The aim is to find, among 9 crystals that contain indium, one with a band gap of 1.238 eV, within 0.060 eV. Candidates are calculated one by one with PBEsol in CP2K 2026.2. Earlier calculations provide these formation energies for the candidates:

```json
[
  {"candidate": "Ba2VInO6", "structure": "Fm-3m", "formation energy (eV/atom)": -2.51},
  {"candidate": "Sc2AlIn3N6", "structure": "Amm2", "formation energy (eV/atom)": -0.72},
  {"candidate": "AlIn3O6", "structure": "R3", "formation energy (eV/atom)": -1.90},
  {"candidate": "Li2InSbSe4", "structure": "I-4m2", "formation energy (eV/atom)": -0.69},
  {"candidate": "LiMg2In2Pd3", "structure": "P-4m2", "formation energy (eV/atom)": -0.53},
  {"candidate": "In2AuPd2", "structure": "P3m1", "formation energy (eV/atom)": -0.38},
  {"candidate": "ScInN2", "structure": "Pmm2", "formation energy (eV/atom)": -0.96},
  {"candidate": "In4SbAs3", "structure": "P3m1", "formation energy (eV/atom)": -0.12},
  {"candidate": "AlInAsP", "structure": "I2_12_12_1", "formation energy (eV/atom)": -0.35}
]
```

The choice draws on earlier results for crystals that contain indium: there, a higher formation energy usually comes with a smaller band gap. The first candidate is LiMg2In2Pd3, with a band gap of 0.000 eV. The value falls short of the target, which points to a lower formation energy. AlIn3O6, with -1.90 eV/atom, gives 1.503 eV. This is too high, so the next candidate has a higher formation energy: ScInN2, at -0.96 eV/atom. It gives 1.267 eV. The search ends here. This crystal meets the target of 1.238 eV.